At which pressure does the minimum direct gap of CaGa2P2 (P6_3/mmc) reach 0.77 eV, within 0.01 eV? Calculations with PBE in VASP answer this. Each run must use one of the following settings: 0, 1, 2 and 3 GPa.

Run 1 at 0 GPa: 0.68 eV.

The value from the first run, made at an end of the range, is too low. The settings left all lie on one side. The next run uses 1 GPa and yields 0.77 eV.

The result lies within the tolerance of the target, and the search stops after two runs.